## Candidates among point defects in crystals that contain arsenic for a wanted change in volume per atom

I looked for a change in volume per atom of 4.19 %, within 0.20 %, among 8 point defects in crystals that contain arsenic. Each candidate was calculated in turn, using LDA in GPAW 26.7.0.

Below is what earlier calculations give for the distance to the site's neighbours of each candidate.

\begin{tabular}{lrrr}
\hline
candidate & crystal structure & defect & mean distance to neighbours (Å) \\
\hline
GaAs & Pa-3 & 12.5\% Te & 2.701 \\
Ga5InSb3As3 & P3m1 & Se-doped, cell of 36 atoms & 2.547 \\
B3SbAs2 & Imm2 & Ge-doped, cell of 30 atoms & 2.082 \\
Rh2As & antifluorite & 25\% Sb & 2.541 \\
Ga4As3P & P-43m & S-doped, cell of 32 atoms & 2.455 \\
Al3BAs4 & R3m & Zn-doped, cell of 32 atoms & 2.371 \\
AlGaIn4As6 & P3m1 & Si-doped, cell of 36 atoms & 2.391 \\
Ga3As2P & Imm2 & Se-doped, cell of 30 atoms & 2.529 \\
\hline
\end{tabular}

Among point defects in crystals that contain arsenic, a larger distance to the site's neighbours mostly goes with a larger change in volume per atom. That guides the choice here.

S-doped Ga4As3P came first, with a result of 1.02 %. The value was too low, so the next candidate needed a larger distance to the site's neighbours. GaAs with 12.5% Te has 2.701 Å. Its result was 4.32 %. That matches 4.19 % within the tolerance. This is the one. It took two runs.